Problem: which of 9 crystals of space group P6_3/mmc has a bulk modulus of 46.00 GPa, within 6.00 GPa? The bulk modulus is calculated for one candidate at a time with LDA in VASP. Earlier calculations give the following values of volume per atom for the candidates.

```
candidate,volume per atom (Å³)
Pd,14.214
ScN,12.879
NaTaO2,10.500
BaAgAs,25.857
Na2MgHg,24.645
SrAgAs,23.286
InCuO2,13.284
AlCuO2,9.656
CaAgAs,20.846
```

Among crystals of space group P6_3/mmc, earlier results show that the bulk modulus is mostly lower where the volume per atom is larger. This rule guides the search. A first calculation on ScN returns 182.91 GPa. To bring the result down, the search picks a crystal with a larger volume per atom: Na2MgHg (24.645 Å³). It gives 26.05 GPa. The last two results, joined by a straight line, point to a volume per atom of about 23.149 Å³. Nearest among those left is SrAgAs (23.286 Å³), which yields 62.54 GPa. Here the search ends without a result. By the rule that guided it and the outcome of the three runs, the wanted volume per atom lies between 23.286 Å³ and 24.645 Å³. Since none of the untried candidates falls in that interval, there is nothing left to compute. The closest value obtained was 62.54 GPa, for SrAgAs.